Using PBE in GPAW 26.7.0, we look for the biaxial strain in the (11-20) plane at which the in-plane stress of Zn5CdSeS5 (P3m1) comes to 1.3 GPa, with a tolerance of 0.2 GPa. We can only run the calculations at -2, -1, +1 and +2 %.

The first run, at -2 %, gives -2.3 GPa. The current value is too low, and more stretching needs more tensile stress. The next setting is therefore -1 %. It returns -1.2 GPa. We fit a straight line to the last two runs and find the target at roughly +1.3 %. Running at +1 %, the nearest available setting, gives 1.2 GPa. Since the value is within the tolerance, the search ends.